### Matching a target ionisation energy among films that contain aluminium

This search uses PBEsol in VASP to calculate the ionisation energy of 8 films that contain aluminium, one at a time, until one comes to 4.64 eV within 0.04 eV. Each candidate's band gap is available from earlier work, summarised here:

| candidate | crystal structure | film | band gap (eV) |
|---|---|---|---|
| Al2B2SbAs3(010) | Cm | 7.4 Å | 0.381 |
| AlGaPN(11-20) | P3m1 | 8.6 Å | 1.069 |
| Al3Ga2As5(11-20) | R3m | 6.0 Å | 0.192 |
| Al4GaSb3P2(11-20) | R3m | 4.2 Å | 1.520 |
| AlGa2P3(100) | I-4m2 | 3.9 Å | 1.969 |
| GaAlP2(11-20) | R3m | 11.6 Å | 1.072 |
| AlGaCu2O4(10-10) | P-3m1 | 10.1 Å | 0.974 |
| AlIn2Sb2P(010) | Imm2 | 11.0 Å | 0.253 |

In earlier results for films that contain aluminium, a higher ionisation energy mostly came with a larger band gap, so the band gap serves as a guide.

For the first candidate, AlGaPN(11-20), the calculated ionisation energy is 4.99 eV. Too high, so the next pick has a smaller band gap. That is AlIn2Sb2P(010), at 0.253 eV, and it comes out at 4.51 eV. Joining the last two results with a straight line suggests a band gap near 0.474 eV. Among those left, Al2B2SbAs3(010) is nearest with 0.381 eV. It comes out at 4.87 eV. The search ends without a match. Based on the results so far and the rule guiding the search, the wanted crystal should have a band gap between 0.253 eV and 0.381 eV, but none of the untried candidates falls in that range. The closest result was AlIn2Sb2P(010)'s, at 4.51 eV. This took three runs in total.